The question is at which thickness of a hydrogen-capped film with (110) faces the band gap of SiC (zinc blende) equals 1.84 eV, to within 0.05 eV. It is answered by PBE calculations carried out in VASP. Runs are available only at the following settings: 4.7, 7.8, 10.9 and 14 Å.

The first run is made at 7.8 Å and gives 2.08 eV. Since the value exceeds the target and a single point gives no slope, a run at 4.7 Å follows. Result: 2.72 eV. The last step went in the wrong direction. The next run is at 14 Å, on the other side, and gives 1.68 eV. With the target between the values at 7.8 Å and 14 Å, the setting 10.9 Å is tried. It gives 1.82 eV. The tolerance is met. No further runs are made.